### Selecting one of the crystals with the cubic perovskite structure by transverse speed of sound

The aim was to find, among 9 crystals with the cubic perovskite structure, one whose transverse speed of sound is 3.6 km/s to within 0.1 km/s. I used SevenNet-l3i5 in SevenNet 0.13.0 and calculated one candidate at a time.

The following table shows, for every candidate, the volume per atom known from earlier calculations.

\begin{tabular}{lr}
\hline
candidate & volume per atom (Å³) \\
\hline
PbBiO3 & 16.68 \\
KSnF3 & 20.87 \\
NiBiO3 & 11.01 \\
ScAlO3 & 9.71 \\
LaFeS3 & 18.55 \\
LaAlSe3 & 23.99 \\
SrHfO3 & 14.20 \\
BaPbO3 & 16.55 \\
BaZrO3 & 15.41 \\
\hline
\end{tabular}

I relied on a trend seen in earlier results for crystals with the cubic perovskite structure: where the volume per atom is larger, the transverse speed of sound mostly falls.

For the first candidate, ScAlO3, the transverse speed of sound is 5.2 km/s. The result lies above the target, so the next candidate was PbBiO3, with a larger volume per atom of 16.68 Å³. Its result is 2.2 km/s. A straight line through the last two results puts the target at a volume per atom of about 13.43 Å³. Of the remaining candidates, SrHfO3 comes nearest, at 14.20 Å³. It gives 3.6 km/s. This crystal meets the target of 3.6 km/s, and I ended the search here.